### Searching point defects in crystals that contain fluorine for a wanted defect formation energy

We search 12 point defects in crystals that contain fluorine for one with a defect formation energy of 2.40 eV, allowing 0.20 eV either way. Each candidate is calculated on its own, with PBEsol in the unnamed plane-wave code.

Each candidate's maximum shift of a host atom is known from earlier calculations, as shown in this table:

| candidate | crystal structure | defect | max. shift of a host atom (Å) |
|---|---|---|---|
| Ba6NO3F2 | C2/m | Ba vacancy (site 2 of 2), cell of 35 atoms | 0.4 |
| Sr2Fe2Se2OF2 | I4/mmm | Fe vacancy, cell of 35 atoms | 0.3 |
| Na2AlNiF7 | Imma | Li interstitial, cell of 45 atoms | 0.5 |
| CsAs4F13 | I-4 | F vacancy (site 4 of 4), cell of 35 atoms | 0.4 |
| MgZn3F8 | Immm | Zn vacancy (site 1 of 2), cell of 35 atoms | 0.2 |
| Na4CuPdF8 | P-1 | F vacancy (site 3 of 4), cell of 27 atoms | 0.8 |
| Fe2TeSO8F2 | C2 | O interstitial, cell of 29 atoms | 1.1 |
| V6O7F5 | Amm2 | O vacancy (site 1 of 3), cell of 35 atoms | 0.3 |
| Rb4VGaF12 | P-3m1 | V interstitial, cell of 37 atoms | 3.0 |
| PH4F | P6_3mc | H vacancy (next to 1 P), cell of 35 atoms | 0.3 |
| RbAsF6 | R-3 | F vacancy, cell of 23 atoms | 0.2 |
| CsAgF3 | I4/mcm | Cs vacancy, cell of 29 atoms | 0.1 |

Earlier results for point defects in crystals that contain fluorine show that those with a larger maximum shift of a host atom mostly have a lower defect formation energy. We use this to guide our choice.

We start with the Cs vacancy in CsAgF3. Its defect formation energy comes out as 4.93 eV. The value is above the target. We move to a larger maximum shift of a host atom and pick the F vacancy in Na4CuPdF8, with 0.8 Å, which gives 3.63 eV. That is too high, so next we try a crystal with a larger maximum shift of a host atom: the O interstitial in Fe2TeSO8F2, whose maximum shift of a host atom is 1.1 Å. It gives 1.78 eV. This search ends without finding the crystal we wanted. According to the results so far and the rule we used to choose candidates, its maximum shift of a host atom should lie between 0.8 Å and 1.1 Å. None of the untried candidates has a maximum shift of a host atom in that range. Over all three runs, the closest result was the one for the O interstitial in Fe2TeSO8F2, at 1.78 eV.